Finding the number of layers at which GaTe (P6_3/mmc) reaches a target band gap

The aim is to find the number of layers at which GaTe (P6_3/mmc) has a band gap of 0.56 eV, to within 0.06 eV. I use PBE+D3(BJ) in GPAW. Available settings: 1, 2, 3 and 4 layers. Calculations at other settings are not possible.

I start at 1 layer and obtain 1.54 eV.

My first run used the setting at one end of the range, and its result came out too high. That leaves only settings on one side, so I ran 2 layers next, which gives 0.83 eV.

The value moved the right way but stopped short, so I try 3 layers, further along. It gives 0.53 eV.

It matches the target of 0.56 eV within the tolerance. Search complete.